## Maximum zone-centre phonon frequency without LO shift across crystals that contain molybdenum: finding a crystal with a set value

Suppose a maximum zone-centre phonon frequency without LO shift of 348.10 cm⁻¹ is required, within 20.00 cm⁻¹. Which of 12 crystals that contain molybdenum provides it? We calculate candidates one at a time, using UPET with PET-OMAD-S.

The mean nearest-neighbour distance of each candidate is known from earlier calculations and is listed in the table below.

| candidate | mean nearest-neighbour distance (Å) |
|---|---|
| ReMo (P3m1) | 2.73 |
| NbWMo2 (Pm) | 2.73 |
| Ti2MoCN2 (I4/mmm) | 2.11 |
| HfMoN (I-4m2) | 2.11 |
| MoSiC2 (P-4m2) | 1.92 |
| K2MoO4 (spinel) | 2.04 |
| ZrMoN2 (P3m1) | 2.21 |
| HfMoN2 (P-3m1) | 2.21 |
| Ti2PtMo (Heusler) | 2.69 |
| Zr2TiMoSi8 (Amm2) | 2.52 |
| TaWMo2 (Heusler) | 2.74 |
| TaMoN (P4/nmm) | 2.18 |

Earlier results for crystals that contain molybdenum show that those with a larger mean nearest-neighbour distance mostly have a lower maximum zone-centre phonon frequency without LO shift. This guides the choice of the next candidate. A first calculation on ReMo returns 233.11 cm⁻¹. Too low, then. Next is Zr2TiMoSi8, whose mean nearest-neighbour distance of 2.52 Å is smaller, and it yields 449.03 cm⁻¹. By a straight line through the two latest results, the target lies near a mean nearest-neighbour distance of 2.62 Å. Trying Ti2PtMo (2.69 Å) gives 249.89 cm⁻¹. After three runs, the search stops. Given the results and the guiding rule, the wanted crystal should have a mean nearest-neighbour distance between 2.52 Å and 2.69 Å, yet no candidate still untried lies in that range. Of all the crystals computed, Ti2PtMo came closest, with 249.89 cm⁻¹.